## Finding the pressure at which NaNbO3 (cubic perovskite) has a desired band gap

The aim was to find the pressure at which NaNbO3 (cubic perovskite) attained a band gap of 2.49 eV within 0.03 eV. Calculations were performed with r2SCAN in the unnamed code. Only the settings -2, -1, 0, 1.8, 4.2, 9, 18, 30, 45 and 60 GPa were available for the calculations.

At 0 GPa, the initial run resulted in 2.09 eV. As the value lay below the target and its dependence on the setting was not yet known, a second point at 18 GPa was calculated. It gave 2.28 eV.

Drawing a straight line through the last two points gave an estimate of about 37.9 GPa. The nearest available setting was 45 GPa, which gave 2.48 eV. With this value within the tolerance, the search ended.

The runs were performed in the sequence given in the following table.

| pressure (GPa) | band gap (eV) |
|---|---|
| 0 | 2.09 |
| 18 | 2.28 |
| 45 | 2.48 |